Among crystals with the wurtzite structure, a crystal with the right mean nearest-neighbour distance

This search aims to find which of 16 crystals with the wurtzite structure reaches a mean nearest-neighbour distance of 2.3629 Å, to within 0.0500 Å. The calculations use rev-vdW-DF2 in Quantum ESPRESSO 7.5, one crystal after another. The table below lists the mean atomic mass of each candidate, which is already known.

```
candidate,mean atomic mass (u)
GeSe,75.80
BN,12.41
SnO,67.35
HS,16.53
GeTe,100.11
BeSe,43.99
YCl,62.18
BP,20.89
GaAs,72.32
HgF,109.79
SnSe,98.84
BS,21.44
BeS,20.54
AsS,53.49
HgI,163.75
PbO,111.60
```

Earlier results for crystals with the wurtzite structure offer a useful guide: among them, a higher mean atomic mass mostly goes with a larger mean nearest-neighbour distance. That pattern shapes the choice of which candidate to try.

First in line is BeSe, with a calculated mean nearest-neighbour distance of 2.2343 Å. The value lies below the target. A higher mean atomic mass is needed, and AsS, with 53.49 u, gives 2.3168 Å. With that, the target of 2.3629 Å is met within the tolerance, and the search has found its crystal after two runs.